The aim is to find the biaxial strain in the (001) plane at which Zr2HfNbO8 (Pmm2) has a volume per atom of 10.65 Å³, within 0.03 Å³. Method: PBEsol in VASP 6.6.1. Calculations can be done at -1, 0, +1 and +2 % and at no other setting.

Starting at 0 % gives 10.81 Å³. -1 % comes next, because stretching a crystal usually gives it more volume and the value so far is too high. It gives 10.65 Å³. Close enough to the target. Search finished after two runs.